One at a time, 11 crystals of space group P-42m are calculated with MACE-MPA-0 in MACE until one has an elastic constant C13 of 40 GPa, within 4 GPa. Values of volume per atom for the candidates come from earlier calculations and are given below.

| candidate | volume per atom (Å³) |
|---|---|
| Sc2Ga5InN8 | 12.882 |
| ZrHf2MoO8 | 11.328 |
| ZrHf2NbO8 | 11.251 |
| Si14GePb | 21.659 |
| AlIn6BN8 | 13.497 |
| AlGaIn2As4 | 26.578 |
| AlGaB2N4 | 8.336 |
| AlGaIn2N4 | 13.319 |
| AlGaIn2Sb4 | 32.843 |
| ScIn6BN8 | 14.161 |
| ScAl2GaN4 | 11.843 |

Earlier results suggest a rule for crystals of space group P-42m. Those with a larger volume per atom mostly show a lower elastic constant C13, and the next candidate is picked accordingly. First candidate: ScIn6BN8. It gives 100 GPa. Since the value is too high, AlGaIn2As4 is chosen for its larger volume per atom of 26.578 Å³. Its result is 50 GPa. That is too high, so next comes a crystal with a larger volume per atom: AlGaIn2Sb4, at 32.843 Å³. It gives 38 GPa. This is the crystal in question, and the search ends.